The aim of this series of runs is to find the biaxial strain in the (001) plane at which the volume per atom of SiGeSn (Cm) reaches 26.170 Å³, within 0.040 Å³. Each run is a GFN1-xTB calculation in tblite. Runs can be carried out at -1.6, -0.8, 0, +0.8 and +1.6 % and at no other settings.

The search begins at 0 %, where the result is 25.804 Å³. The result up to here was too low. Given that stretching a crystal usually gives it more volume, the appropriate next setting was +1.6 %, and it gave 26.167 Å³. This is within the tolerance of the target, so the search ended here after two runs.